The question here is which share of Hf replaced by Ta gives HfC (zinc blende) a volume per atom of 14.33 Å³, to within 0.08 Å³. Calculations with PBEsol, run in VASP 6.6.1, are used to answer it. The possible settings for a run are limited to 0, 25, 50, 75 and 100 %, so the answer has to be found among these values.

Starting at 25 %, the result is 15.06 Å³.
This is too high. One run does not show which way to move, so a second run is made at 50 %. It gives 14.59 Å³.
A linear estimate from the last two points puts the target near 64 %, so the run is made at 75 %, the closest setting available, and gives 14.17 Å³.
The target of 14.33 Å³ is bracketed by the neighbouring settings 50 % and 75 %, but it is reached by neither of them within the tolerance. The smaller deviation belongs to 75 %, with 14.17 Å³. Drawing a straight line between the two results, the target would lie at about 65 %.

For reference, every run from the steps above is collected here in the order it was made.

| share replaced (%) | volume per atom (Å³) |
|---|---|
| 25 | 15.06 |
| 50 | 14.59 |
| 75 | 14.17 |